The question is which of 13 crystals that contain zirconium has a formation energy of -1.59 eV/atom, within 0.10 eV/atom. The formation energy is calculated with r2SCAN in VASP, one candidate at a time. Earlier calculations give the mean nearest-neighbour distance of each candidate, as listed in the table below.

```
candidate          mean nearest-neighbour distance (Å)
Zr4TiN5 (R-3m)                                  2.2520
ZrHfCN (P4/mmm)                                 2.3050
Zr2Nb3C2N3 (R3m)                                2.2346
ZrSiO4 (P-4m2)                                  1.8692
Zr2HfGeO8 (Amm2)                                1.9569
Zr6NiSn2 (P-62m)                                2.8365
CaZrO3 (I4/mcm)                                 2.1595
Zr2Hf4C5N (Cm)                                  2.2997
Zr3NbN4 (Imma)                                  2.2462
Zr2AgC (P6_3/mmc)                               2.4897
ZrSiPb2O6 (Amm2)                                1.9179
ZrTaC2 (C2/m)                                   2.2478
ScZrBC2 (Cmcm)                                  1.7964
```

Earlier results for crystals that contain zirconium point to a tendency for the formation energy to be higher when the mean nearest-neighbour distance is larger, and the search makes use of this.

The search opens with Zr4TiN5, for which the result is -1.96 eV/atom.

As the result is too low, the search moves to a larger mean nearest-neighbour distance and takes ZrHfCN (2.3050 Å), which comes out at -1.63 eV/atom.

This result lies within the tolerance, and the crystal is the one sought.